Crystals of space group Fmmm that contain silicon: selection by formation energy

Which of 10 crystals of space group Fmmm that contain silicon has a formation energy of −0.376 eV/atom within 0.006 eV/atom? Candidates calculated in turn with PBE using GPAW.

Candidates with their volume per atom, as calculated before:

```
candidate   volume per atom (Å³)
TaW2Si6                   14.055
ZrMoSi                    16.536
Ta2VSi6                   14.262
W2MoSi6                   13.680
Ti2VSi6                   13.889
VMo2Si6                   13.412
VW2Si6                    13.477
Ti6TaNbSi8                15.039
SiGeO4                    20.135
NbW2Si6                   14.047
```

Earlier results for crystals of space group Fmmm that contain silicon show that a larger volume per atom mostly goes with a lower formation energy. This guides the choice of candidates here.

ZrMoSi first. Result −0.521 eV/atom. To bring the result up, Ta2VSi6 is calculated next, with a smaller volume per atom of 14.262 Å³. It gives −0.379 eV/atom. This is the crystal sought. Search closed.